The question is which of 14 crystals that contain oxygen has an effective electron mass of 0.64 mₑ, within 0.05 mₑ. The effective electron mass is calculated for one candidate at a time, with AM05 in SIESTA. Before these calculations, the structures were relaxed with another method. That method was PBEsol. Earlier calculations give the band gap of each candidate. The table lists them.

| candidate | structure | band gap (eV) |
|---|---|---|
| SrZrO3 | Imma | 3.512 |
| MgZnAl4O8 | F-43m | 4.550 |
| SrHfO3 | Imma | 3.957 |
| Sr3ZrTi2O9 | P-3m1 | 2.155 |
| YAuO2 | P6_3/mmc | 2.753 |
| ZrTiPb2O6 | R3m | 2.569 |
| InAgGe2O6 | R-3 | 1.089 |
| ZrSiO4 | P2 | 4.485 |
| SrSn2PbO6 | I-42m | 1.365 |
| BaHfAl2O6 | Imm2 | 3.796 |
| ZrHfSn2Pb4O12 | Amm2 | 2.231 |
| Si2GeSnO8 | Imm2 | 2.340 |
| YTaO4 | P2/c | 3.928 |
| HfSi2GeO8 | Imm2 | 2.512 |

For crystals that contain oxygen, earlier results link band gap and effective electron mass. When the band gap is larger, the effective electron mass is mostly larger as well. This guides the search.

The first candidate is Si2GeSnO8. Its effective electron mass comes out at 0.31 mₑ. This is below the target. A larger band gap should help. YAuO2 has a band gap of 2.753 eV, and its result is 0.45 mₑ. By a straight line through the last two results, the target lies near a band gap of 3.314 eV. We take SrZrO3, whose band gap of 3.512 eV is closest among those left. It gives 0.61 mₑ. This crystal meets the target within the tolerance. No further candidates are needed.